## Progress report: strain along [001] under uniaxial stress and the volume per atom of Fe3NiB2 (Fmm2)

This part concerns Fe3NiB2 (Fmm2). Using MACE-MPA-0 calculations in MACE 0.3.16, I search for the strain along [001] under uniaxial stress at which its volume per atom is 8.879 Å³, give or take 0.006 Å³. I have set up calculations at -3, -2, -1 and 0 % only. Settings between these values are not possible.

I started at 0 %, which gives 8.966 Å³.

The value so far was too high. Since stretching a crystal usually gives it more volume, I moved to -2 %, on the side this points to, and obtained 8.882 Å³. This meets the target within the tolerance, so I concluded the search after two runs.